# Finding a target band gap among crystals of space group R3m

We search 15 crystals of space group R3m for one whose band gap equals 1.957 eV within 0.200 eV. Each candidate requires a calculation with HSE06, carried out in VASP. Before the present calculations, all structures were relaxed with r2SCAN.

Each candidate's mean atomic mass is available beforehand and is shown in the table.

| candidate | mean atomic mass (u) |
|---|---|
| GeTe | 100.11 |
| GaAgTe2 | 108.20 |
| Ga2In5As7 | 88.43 |
| Al3Ga2As3P2 | 50.71 |
| Zn4PbTe4Se | 105.81 |
| Ga3In2N5 | 50.88 |
| Al2In2AsP3 | 56.43 |
| ZrTiPb2O6 | 64.95 |
| AlIn3Sb3N | 93.84 |
| SrPH | 39.87 |
| In2SbAs | 106.58 |
| Zn3CdSeS3 | 60.46 |
| ZnAlSbS | 61.55 |
| ScInO3 | 41.55 |
| TlSiP | 87.81 |

For crystals of space group R3m, earlier results indicate that a higher mean atomic mass mostly goes with a smaller band gap, and the choice of candidates is guided by this.

The first candidate is TlSiP, and its band gap comes out as 0.406 eV. Since the value lies below the target, Al2In2AsP3 follows, with its lower mean atomic mass of 56.43 u. It yields 1.525 eV. A linear estimate from the last two results suggests a mean atomic mass of about 44.32 u. The closest remaining candidate is ScInO3, at 41.55 u, which yields 3.782 eV. A straight line through the last two results puts the target at a mean atomic mass of about 53.58 u. Of the remaining candidates, Ga3In2N5 comes nearest (50.88 u), and it gives 1.250 eV. According to a straight line through the last two points, the target lies at a mean atomic mass of about 48.27 u. The remaining candidate closest to this is Al3Ga2As3P2 (50.71 u), giving 1.958 eV. The result falls within the tolerance, and the search among the crystals stops here after five runs.